Sought: one of 15 films that contain gallium with a density of states near the Fermi level of 0.27 states/eV per atom, within 0.03 states/eV per atom. Candidates are calculated one at a time with PBEsol in Quantum ESPRESSO. Earlier calculations provide the mean nearest-neighbour distance listed below for each candidate.

```
candidate        crystal structure                    film  mean nearest-neighbour distance (Å)
MnGaNi2(100)                I4/mmm                   5.6 Å                                 2.44
Zr2GaSb(010)                  Amm2                   5.8 Å                                 2.75
MgGaN(100)                  P4/nmm                   7.9 Å                                 1.93
Al2Ga3N5(110)                    –  8 Å, Al at the surface                                 1.99
Ga2In3N5(110)                    –  8 Å, Ga at the surface                                 2.15
Li2GaPd(110)                 F-43m                   8.5 Å                                 2.53
GaRu3(100)                  I4/mmm                   5.6 Å                                 2.58
Nb2Al3Ga3(100)                   –  8 Å, Ga at the surface                                 2.68
ZnAlGa2Cu2(110)                  –  8 Å, Zn at the surface                                 2.44
AlGa2InCu2(110)                  –  8 Å, In at the surface                                 2.49
TiGaSb(100)                   Fdd2                   5.3 Å                                 2.60
Ga2Cu(001)                  P4/mmm                   5.8 Å                                 2.62
GaInBiSb(11-20)                R3m                   6.8 Å                                 2.74
GaMo6Sn(0001)                    –  9 Å, Ga at the surface                                 2.65
Li2GaRh(110)                 F-43m                   8.4 Å                                 2.49
```

Within films that contain gallium, earlier results show mean nearest-neighbour distance and density of states near the Fermi level mostly rising together, a larger mean nearest-neighbour distance with a higher density of states near the Fermi level. This guides the search. Starting with Li2GaRh(110) gives a density of states near the Fermi level of 0.43 states/eV per atom. This is too high, so the next candidate has a smaller mean nearest-neighbour distance: MnGaNi2(100), with 2.44 Å. It gives 0.67 states/eV per atom. MnGaNi2(100) gives a result further from the target, contrary to the rule of thumb. So more than mean nearest-neighbour distance matters. Since the result exceeds the target, the next candidate has a smaller mean nearest-neighbour distance. This is Ga2In3N5(110) (2.15 Å), which gives 0.27 states/eV per atom. This meets the target within the tolerance, so the search ends here with this crystal.